Goal: among 15 crystals of space group Imm2, find one with a net spin moment per atom of 1.627 μB (tolerance 0.070 μB). Each candidate is calculated separately in VASP at the r2SCAN level.

The table below gives the volume per atom of the candidates as found in earlier calculations.

| candidate | volume per atom (Å³) |
|---|---|
| HfTi2MoO8 | 11.19 |
| HfTiCrN3 | 10.17 |
| Mn2CdSe2S | 25.58 |
| NaLaRu2O6 | 11.71 |
| Mn2PbTe2Se | 34.25 |
| Hf2TiVO8 | 11.28 |
| HfIn2Cu2SnO8 | 12.84 |
| Nb2CrCN2 | 10.37 |
| HfAl2Cu2SnO8 | 11.03 |
| SrCaRu2O6 | 11.86 |
| HfTi2WO8 | 11.22 |
| KLaRu2O6 | 12.15 |
| LaTiAl2O6 | 10.19 |
| HfTi2NbO8 | 11.33 |
| Ti2Cr2CuAgS8 | 18.35 |

Earlier results for crystals of space group Imm2 show that those with a larger volume per atom mostly have a larger net spin moment per atom. This guides the choice.

Starting with HfTiCrN3, the net spin moment per atom comes out at 0.379 μB. The result is below target. Next comes Mn2PbTe2Se, whose volume per atom is larger at 34.25 Å³, and it gives 1.667 μB. This crystal fits the target, and the search ends after two runs.